# Which of the films with (0001) faces that contain oxygen has the wanted surface energy

This record follows a search through 15 films with (0001) faces that contain oxygen for a surface energy of 0.497 J/m², within 0.040 J/m². Each candidate is calculated in turn with PET-OMAD-S, using UPET 0.3.1. The mean nearest-neighbour distance of each candidate is known from earlier calculations and is listed below.

| candidate | crystal structure | film | mean nearest-neighbour distance (Å) |
|---|---|---|---|
| In2O3(0001) | R-3c | 9.8 Å | 2.0827 |
| La2O3(0001) | P-3m1 | 6.0 Å | 2.4536 |
| GaInO3(0001) | R-3 | 14.1 Å | 1.9877 |
| Al2O3(0001) | P3_121 | 11.0 Å | 1.7175 |
| Lu2O3(0001) | P-3m1 | 11.4 Å | 2.2304 |
| AlCoO3(0001) | R-3 | 8.6 Å | 1.8326 |
| MgTiO3(0001) | R-3 | 4.6 Å | 1.9064 |
| SnO2(0001) | P3_121 | 6.3 Å | 1.9786 |
| SiO2(0001) | P3_121 | 9.1 Å | 1.5948 |
| Ga2O3(0001) | R-3c | 4.5 Å | 1.8271 |
| YOF(0001) | R-3m | 18.8 Å | 2.2941 |
| GeO2(0001) | P3_121 | 7.5 Å | 1.7580 |
| ZnSnO3(0001) | R-3 | 9.4 Å | 1.9749 |
| MgNiO3(0001) | R-3 | 13.5 Å | 1.8851 |
| Y2O3(0001) | P-3m1 | 11.8 Å | 2.2611 |

Among films with (0001) faces that contain oxygen, a larger mean nearest-neighbour distance has mostly gone with a lower surface energy in earlier results. We use this to pick the next candidate. For the first candidate, MgNiO3(0001), the surface energy comes out as 0.892 J/m². The result lies above the target, so the search moves to a larger mean nearest-neighbour distance. In2O3(0001), at 2.0827 Å, gives 1.196 J/m². The result for In2O3(0001) moved away from the target, against the rule of thumb, so the mean nearest-neighbour distance is not all that counts. The search continues. Since the result exceeds the target, the next choice is La2O3(0001), whose mean nearest-neighbour distance of 2.4536 Å is larger. It yields 0.513 J/m². That matches the target of 0.497 J/m², so this crystal is the one sought.